## Crystals that contain strontium: search for a set formation energy

The target was a formation energy of -1.1129 eV/atom, within 0.1000 eV/atom, among 12 crystals that contain strontium. Each candidate was calculated separately with PBEsol in VASP 6.6.1.

Values of the mean nearest-neighbour distance, taken from earlier calculations, were available for all candidates and are listed below.

<table>
<tr><th>candidate</th><th>mean nearest-neighbour distance (Å)</th></tr>
<tr><td>Sr2FeSnO6 (Fm-3m)</td><td>2.09</td></tr>
<tr><td>Sr2HfPbO6 (Fm-3m)</td><td>2.22</td></tr>
<tr><td>BaSrZr2O6 (P-6m2)</td><td>2.26</td></tr>
<tr><td>Na4SrSe2I2 (P4/mmm)</td><td>2.92</td></tr>
<tr><td>Ba3SrSi8 (R32)</td><td>2.71</td></tr>
<tr><td>BaSrNiBiO6 (F-43m)</td><td>2.12</td></tr>
<tr><td>Sr2TaAlSe6 (C2/m)</td><td>2.63</td></tr>
<tr><td>Sr2HgPdO4 (P4/mmm)</td><td>2.14</td></tr>
<tr><td>Sr3Cu2PbO6 (P-1)</td><td>2.12</td></tr>
<tr><td>Sr2TaRuO6 (C2/m)</td><td>2.10</td></tr>
<tr><td>BaSrHf2O6 (Imm2)</td><td>2.18</td></tr>
<tr><td>SrLi2Ga2 (I4/mmm)</td><td>2.69</td></tr>
</table>

In earlier results for crystals that contain strontium, those with a larger mean nearest-neighbour distance had mostly shown a higher formation energy. The candidates were selected on this basis.

Calculation began with Sr2TaRuO6, whose formation energy came out at -2.5971 eV/atom.

This was too low, so a crystal with a larger mean nearest-neighbour distance came next: Sr2TaAlSe6, with 2.63 Å. It gave -1.1493 eV/atom.

This crystal met the tolerance, and the search stopped after two runs.